Which of the crystals that contain hafnium has the elastic constant C11 we want?

I look among 11 crystals that contain hafnium for one with an elastic constant C11 of 125 GPa, within 3 GPa. Each candidate is calculated separately with PBE+D3(BJ) in VASP. Earlier calculations give the formation energy for each candidate, as listed here.

| candidate | structure | formation energy (eV/atom) |
|---|---|---|
| HfPtSe3S | P3m1 | -0.930 |
| HfTe2 | P6_3mc | -0.802 |
| Hf3SeS5 | R3 | -1.636 |
| ZrHfS4 | P-3m1 | -1.679 |
| HfTiS4 | P-3m1 | -1.529 |
| HfCdBr6 | R3 | -1.423 |
| HfS2 | CdI2 type | -1.697 |
| ZrHfSe3S | P3m1 | -1.421 |
| Hf3Se5S | P3m1 | -1.395 |
| HfTeSe | P3m1 | -1.071 |
| ZrHf2Se5S | P3m1 | -1.392 |

I choose the candidates using a trend from earlier results: among crystals that contain hafnium, the elastic constant C11 is mostly lower where the formation energy is higher. Starting with HfTiS4, I find 149 GPa. I need a lower value, so I go to a crystal with a higher formation energy. For ZrHf2Se5S, with -1.392 eV/atom, I get 123 GPa. That fits 125 GPa within the tolerance, and the search ends after two runs.